Searching chlorine-doped crystals for a target change in volume per atom

One at a time, 10 chlorine-doped crystals are calculated with PBE in VASP 6.6.1 until one reaches a change in volume per atom of 3.8 %, within 0.2 %. Earlier calculations provide these distances to the site's neighbours for the candidates:

| candidate | crystal structure | defect | mean distance to neighbours (Å) |
|---|---|---|---|
| Fe2TeSe | P-6m2 | Cl-doped, cell of 32 atoms | 2.6741 |
| Cs2SnI4Br2 | I4/mmm | Cl-doped, cell of 36 atoms | 2.5050 |
| Sn2TeS3 | Ima2 | Cl-doped, cell of 24 atoms | 2.8893 |
| Al2Ga2GeO8 | C2/m | Cl-doped, cell of 26 atoms | 2.2030 |
| TaVC | P3m1 | Cl-doped, cell of 27 atoms | 2.3080 |
| Mg2Cd3Te5 | R3m | Cl-doped, cell of 30 atoms | 2.8759 |
| CdCu2GeS4 | Pmn2_1 | Cl-doped, cell of 32 atoms | 2.6002 |
| Ba2CuSeO2 | P4/mmm | Cl-doped, cell of 24 atoms | 2.2517 |
| Zn2Cd2TeS3 | P3m1 | Cl-doped, cell of 32 atoms | 2.7463 |
| SrCu2O2 | I4_1/amd | Cl-doped, cell of 30 atoms | 2.4469 |

Among chlorine-doped crystals, earlier results link a larger distance to the site's neighbours to a smaller change in volume per atom in most cases. The search uses this. The search starts with Cl-doped Fe2TeSe, which gives 0.9 %. This is too low, so the next candidate has a smaller distance to the site's neighbours: Cl-doped Cs2SnI4Br2, at 2.5050 Å. It gives −0.4 %. The value of Cl-doped Cs2SnI4Br2 went the wrong way, so the distance to the site's neighbours does not settle the result on its own. The search continues. Since the result lies below the target, Cl-doped Al2Ga2GeO8 comes next, with a smaller distance to the site's neighbours of 2.2030 Å. Its value is 10.7 %. A straight line through the last two results puts the target at a distance to the site's neighbours of about 2.3907 Å. Of the remaining candidates, Cl-doped SrCu2O2 comes nearest, at 2.4469 Å, and gives 3.8 %. This crystal fits the target, and no further candidates are needed.